## Adjustment of pressure to reach the required density of states near the Fermi level of CoS2 (Pa-3)

Objective: find the pressure at which the density of states near the Fermi level of CoS2 (Pa-3) reaches 0.74 states/eV per atom, within 0.01 states/eV per atom. Method: PBE calculations in GPAW. Before these calculations, all structures had been relaxed with PBEsol. Runs are available only at the following settings: 0, 1.5, 3 and 4.5 GPa.

The first run, at 0 GPa, gives 0.52 states/eV per atom. Result of the first run, made at an extreme setting: too low. This leaves settings on one side only. 3 GPa is run next and gives 0.57 states/eV per atom. The result moved toward the target but did not reach it, so the search continues to 4.5 GPa, which gives 0.74 states/eV per atom. This satisfies the tolerance, so no further runs are needed. Total: three runs.